**Finding the thickness of a film with (0001) faces that gives VSi2 (P6_222) a chosen mean nearest-neighbour distance**

For VSi2 (P6_222), we search for the thickness of a film with (0001) faces that gives a mean nearest-neighbour distance of 2.4589 Å within 0.0004 Å. The calculations use PET-MAD-S 1.6 in UPET. Only the settings 4.2, 8.4, 12.6 and 16.9 Å are open to calculation.

At 4.2 Å, the first run yields 2.4289 Å. A first result below the target at the outermost setting leaves only one direction open. The search therefore turns to 12.6 Å and finds 2.4589 Å. This is close enough to the target of 2.4589 Å, which ends the search after two runs.